Determination of the biaxial strain in the (001) plane that yields a prescribed minimum direct gap in W2Mo2Se5S3 (Pm)

The biaxial strain in the (001) plane at which the minimum direct gap of W2Mo2Se5S3 (Pm) reaches 0.975 eV, within 0.010 eV, is sought here by calculations with LDA in PySCF. The calculations were carried out on structures that had already been relaxed with PBE+D3(BJ). The settings considered here are restricted to -2.4, -1.2, 0, +1.2 and +2.4 %.

An initial run is made at 0 % and results in 1.130 eV. Since the value is too high and the direction of change is not yet known, a second calculation is carried out at −2.4 %, yielding 0.970 eV. The target is thus reached within the tolerance, and the search was completed after two runs.